The Debye temperature of crystals of three elements and a search for a target value

We look for a Debye temperature of 279.4 K, within 10.0 K, among 9 crystals of three elements. The Debye temperature is calculated with PET-OMat-S in UPET, one candidate at a time. Earlier calculations give the volume per atom of each candidate. Here they are.

```json
[
  {"candidate": "HgCdTe2 (R3m)", "volume per atom (Å³)": 36.7},
  {"candidate": "Cd2HgS3 (P3m1)", "volume per atom (Å³)": 26.4},
  {"candidate": "ZrTi5N6 (C2/m)", "volume per atom (Å³)": 10.1},
  {"candidate": "MnCoSb6 (C2/m)", "volume per atom (Å³)": 24.7},
  {"candidate": "NaMnO2 (C2/m)", "volume per atom (Å³)": 11.3},
  {"candidate": "Al3As2P (Imm2)", "volume per atom (Å³)": 22.6},
  {"candidate": "TiVW (Imma)", "volume per atom (Å³)": 16.1},
  {"candidate": "Ni3Ag3Sn2 (Pmm2)", "volume per atom (Å³)": 16.0},
  {"candidate": "Mn3Co2Ni7 (Pmmm)", "volume per atom (Å³)": 11.2}
]
```

Among crystals of three elements, a larger volume per atom mostly goes with a lower Debye temperature, according to earlier results. That helps us pick the next candidate. We start with Al3As2P. The result is 420.1 K. This is too high, so we go to a crystal with a larger volume per atom. That is Cd2HgS3, with 26.4 Å³. Its result is 202.3 K. From the last two results, a straight line points to a volume per atom of roughly 25.1 Å³. We take MnCoSb6, with 24.7 Å³, as the closest. It gives 284.8 K. This is the crystal we were looking for.